## Exercise: choosing from crystals of space group Imm2 by minimum direct gap

The exercise asked which of 12 crystals of space group Imm2 had a minimum direct gap of 1.219 eV, within 0.200 eV. The minimum direct gap was calculated with TPSS in VASP, one candidate at a time. All crystal structures had been relaxed beforehand with PBEsol.

The mean atomic mass of each candidate was already known and was listed in the table below.

| candidate | mean atomic mass (u) |
|---|---|
| Al3AsP2 | 36 |
| LaYAl2O6 | 38 |
| Sc2GeTe3Se | 89 |
| CrW2MoO12 | 44 |
| Al3Ga2As3P2 | 51 |
| GaIn2AsP2 | 73 |
| AlIn2Sb2P | 89 |
| Sr6SiGeO2 | 66 |
| Sr6GeCO2 | 64 |
| CsRbTl2BrCl5 | 88 |
| Mg2SiH2O5 | 16 |
| Mg6Zn2Te7Se | 78 |

Earlier data on crystals of space group Imm2 showed a higher mean atomic mass mostly paired with a smaller minimum direct gap. The next candidate was chosen with this in mind. Starting with Sc2GeTe3Se, we found a minimum direct gap of 0.289 eV. Since the value was below the target, the search moved to a lower mean atomic mass with GaIn2AsP2, at 73 u, which gave 0.706 eV. From the last two results, a linear estimate gave a mean atomic mass of about 53 u. Of those not yet calculated, Al3Ga2As3P2 was nearest at 51 u. It gave 1.474 eV. A straight line through the last two results put the target at a mean atomic mass of about 58 u. Of the remaining candidates, Sr6GeCO2 came nearest, at 64 u, and gave 0.833 eV. The search was closed after four runs. Based on what had been computed and on the rule that steered the choice of candidates, a mean atomic mass between 51 u and 64 u was expected for the wanted crystal. No untried candidate fell between those bounds. The result nearest to the goal was 1.474 eV, obtained for Al3Ga2As3P2.